The question here is which strain along [11-20] under uniaxial stress sets the uniaxial stress of SiGe (wurtzite) to 3.5 GPa, within 0.4 GPa, and we answer it with LDA calculations in CP2K 2026.2. Only the settings -2.4, -1.2, +1.2 and +2.4 % are open to calculation.

Our first run uses -2.4 % and returns -4.2 GPa. So far the result is too low, and more stretching needs more tensile stress. The search therefore continues with +1.2 % and obtains 1.9 GPa.

The last two runs, joined by a straight line, point to about +2.1 %. At +2.4 %, the nearest available setting, the result is 3.7 GPa. The result meets the target within the tolerance, and the search stops after three runs.

The table below lists every run described above in the order in which it was made.

```
strain (%)  uniaxial stress (GPa)
-2.4                         -4.2
1.2                           1.9
2.4                           3.7
```